### Searching crystals of space group P4/mmm for a wanted maximum zone-centre phonon frequency without LO shift

This search covers 10 crystals of space group P4/mmm. The goal is a maximum zone-centre phonon frequency without LO shift of 264.2 cm⁻¹, within 20.0 cm⁻¹. Candidates are calculated one at a time with PBEsol in VASP. We start from known values. The table shows the mean nearest-neighbour distance of each candidate, taken from earlier calculations.

```
candidate,mean nearest-neighbour distance (Å)
Nb3AlRu2,2.73
YSc5N6,2.22
CoMo,2.60
Al5RhMo2,2.69
KHf2AlO6,2.15
AlSnTe2,3.02
CsNaF2,2.77
AgPd2Sn,2.81
ZnNiPt2,2.63
Ba2ZrNbO6,2.22
```

We know something about crystals of space group P4/mmm from earlier results. When their mean nearest-neighbour distance rises, their maximum zone-centre phonon frequency without LO shift mostly falls. So a candidate with a larger mean nearest-neighbour distance likely has a lower maximum zone-centre phonon frequency without LO shift.

We begin with Nb3AlRu2, which gives 304.0 cm⁻¹.

The result is above the target. The next candidate should have a larger mean nearest-neighbour distance. We take CsNaF2, whose mean nearest-neighbour distance is 2.77 Å. It gives 253.2 cm⁻¹.

The tolerance is met. We have found the crystal we were looking for.